The task is to find the strain along [0001] under uniaxial stress at which GaInO3 (R32) has a uniaxial stress of −2.874 GPa, to within 0.300 GPa. The uniaxial stress is calculated with PBEsol in VASP. Runs are possible at -1.5, -0.75, +0.75 and +1.5 % and at no other setting.

The first run, at +1.5 %, gives 2.983 GPa. It is known that more stretching needs more tensile stress. Since the value so far is too high, this points the search toward −0.75 %, and that setting gives −1.476 GPa. A straight line through the last two runs reaches the target at about −1.46 %. The nearest available setting is −1.5 %, which gives −2.951 GPa. This meets the target of −2.874 GPa within the tolerance, and the search ends.